A wanted volume per atom sought among crystals that contain tellurium

A volume per atom of 36.4 Å³, to within 0.5 Å³, is the aim of a search among 10 crystals that contain tellurium. Candidates are calculated one at a time with PBEsol in SIESTA 5.4.2.

The table below gives the mean atomic mass, which is known beforehand for each candidate.

| candidate | structure | mean atomic mass (u) |
|---|---|---|
| V2TeSe | P-6m2 | 77.11 |
| GaCuTeS | Aem2 | 73.23 |
| ZnCd3HgTe4Se | C222 | 119.26 |
| MgCdHgTe3 | P3m1 | 120.02 |
| TaTeS | F-43m | 113.54 |
| YAgTeS | R3m | 89.11 |
| LuTe | zinc blende | 151.28 |
| ZnCdHgTe3 | Imm2 | 126.86 |
| AlTlHgTe4 | I-4 | 134.62 |
| CaTe | rock salt | 83.84 |

Earlier results for crystals that contain tellurium indicate that a higher mean atomic mass mostly comes with a larger volume per atom, and the candidates are chosen with this in mind.

The first candidate is GaCuTeS, for which a volume per atom of 22.7 Å³ is obtained.

As the value is too low, AlTlHgTe4 is calculated next, its mean atomic mass being higher at 134.62 u. The result is 32.7 Å³.

The result falls short of the target, and a candidate with a higher mean atomic mass is therefore chosen, namely LuTe (151.28 u). It yields 36.5 Å³.

The target is met by this crystal, so no further candidates are examined.